Finding a crystal with a chosen formation energy among crystals that contain silver

Which of 10 crystals that contain silver had a formation energy of −0.220 eV/atom, within 0.040 eV/atom? To find out, we calculated the formation energy of one candidate at a time, using SevenNet-0 in SevenNet. To guide the search, we used the mean atomic mass, which was already known for all candidates. The table below gives it.

```
candidate     structure  mean atomic mass (u)
In2Ag3BiO6         C2/m                  71.5
Al4NiAg3           R-3m                  61.3
Ag3BO3              R32                  54.6
Ta3AgW4              Pm                 173.3
Al4CoAgRu2         R-3m                  59.6
Ag2PdSn              Pm                 110.2
CaAgO2             Cmme                  45.0
Ga2Cd4AgAuO8         C2                  63.9
ZnAg2SnS4           I-4                  66.0
Cu2AgPt            P2/m                 107.5
```

From earlier results we knew that, for crystals that contain silver, the formation energy mostly rose with the mean atomic mass. So when we needed a higher formation energy, we looked at candidates with a higher mean atomic mass.

Our first calculation was for Al4CoAgRu2, which gave −0.513 eV/atom.

The result was below the target. We therefore picked In2Ag3BiO6, with a higher mean atomic mass of 71.5 u, and got −0.988 eV/atom.

Against the rule of thumb, In2Ag3BiO6 took us further from the target. This showed that the mean atomic mass alone did not decide the result, and the search went on. Since the value was too low, the next candidate needed a higher mean atomic mass. We took Ag2PdSn (110.2 u), which gave −0.206 eV/atom.

Its result fell within the tolerance of the target, and we ended the search after three runs.